Screening crystals of space group R32 that contain oxygen by effective electron mass

The question was which of 9 crystals of space group R32 that contain oxygen has an effective electron mass of 0.26 mₑ, within 0.05 mₑ. The effective electron mass had to be calculated with LDA in CP2K for one candidate at a time. The crystal structures had been relaxed beforehand with PBE. Earlier calculations provide the minimum direct gap for all of the candidates, which I list here.

| candidate | minimum direct gap (eV) |
|---|---|
| ZnSnO3 | 1.0 |
| ScInO3 | 2.8 |
| AlInO3 | 2.5 |
| LaYAl2O6 | 4.5 |
| LaYGa2O6 | 3.3 |
| ScAlO3 | 4.3 |
| YAlO3 | 4.1 |
| ScGaO3 | 3.6 |
| LaY3B4O12 | 4.5 |

Earlier results for crystals of space group R32 that contain oxygen show that those with a larger minimum direct gap mostly have a larger effective electron mass. I used this to guide the choice of candidates.

For LaY3B4O12, the first candidate, the result was 0.53 mₑ.

As the value was too high, I moved to YAlO3, whose minimum direct gap of 4.1 eV is smaller. It gave 0.46 mₑ.

From a linear estimate through the last two results, a minimum direct gap of about 3.0 eV would be needed. The nearest candidate left was ScInO3, at 2.8 eV, giving 0.34 mₑ.

The result being too high, the next candidate was AlInO3, which has a smaller minimum direct gap (2.5 eV). It gave 0.25 mₑ.

This is the crystal sought. The search took four runs in total.